For ScGeSbTe4 (R3m), the question is which biaxial strain in the (0001) plane brings the in-plane stress to 0.596 GPa, within 0.100 GPa. Runs with rVV10 in the unnamed plane-wave code settle it. We are restricted to the settings -2, -1, +1 and +2 %, since these are the only ones for which calculations can be run.

The first run, at −2 %, gives −1.448 GPa. It helps here to recall that more stretching needs more tensile stress. The value obtained so far is too low, so the next run uses +1 %, on the side this indicates, and yields 0.660 GPa. That is within the tolerance, and the search stops here. For completeness, interpolation between the runs gives about +0.91 % for exactly 0.596 GPa.